To find which of 13 crystals of four elements reaches a minimum direct gap of 2.130 eV (within 0.200 eV), candidates were run one by one with PBEsol in GPAW 26.7.0. Below are the candidates with their formation energy, obtained in earlier calculations.

```
candidate   structure  formation energy (eV/atom)
Mg4ZrSnO8       F-43m                      -2.668
SrCaTi2O6       Fm-3m                      -3.197
Hf2SiGeO8        P3m1                      -2.553
MgHgHF3          Cmcm                      -1.844
YInPb2Se5      Cmc2_1                      -0.893
BaCaSn2O6       I-42m                      -2.278
Zr2HfSiO8         I-4                      -3.338
RbHSO4         P2_1/c                      -1.641
Pb4TeSeS2        C2/m                      -0.485
Ba3Hf2TiO9     P4/mmm                      -3.321
Cd5HgTe5S          Cm                      -0.365
LaLuAl2O6       P-3m1                      -3.161
Mg2Hg2OF6        Pmmn                      -2.296
```

Within crystals of four elements, the formation energy and the minimum direct gap have tended to move in opposite directions: those with a higher formation energy mostly have a smaller minimum direct gap. This informs the choice.

The first candidate is Mg4ZrSnO8, and its minimum direct gap comes out as 2.635 eV. Next, Mg2Hg2OF6, picked for its higher formation energy of -2.296 eV/atom because the last value was too high. It returns 2.000 eV. The crystal meets the requirement, so no further candidates are checked. Total: two runs.